The aim here is to find the biaxial strain in the (100) plane at which the in-plane stress of CrMoSi2 (P2_1) reaches −3.89 GPa, to within 0.70 GPa. This was done with calculations using PBEsol in VASP. Because the available runs cover just -1.6, -0.8, +0.8 and +1.6 %, the question can only be answered to the resolution of these settings.

At +0.8 %, the first calculation gives 3.43 GPa. It is known that more stretching needs more tensile stress. As the result up to this point was too high, this pointed towards −1.6 %, which gave −7.47 GPa. A linear estimate based on the last two runs gives about −0.81 %. The nearest available setting is −0.8 %, and there the result is −3.67 GPa. Since this is within the tolerance, the search stopped at this point, having taken three runs.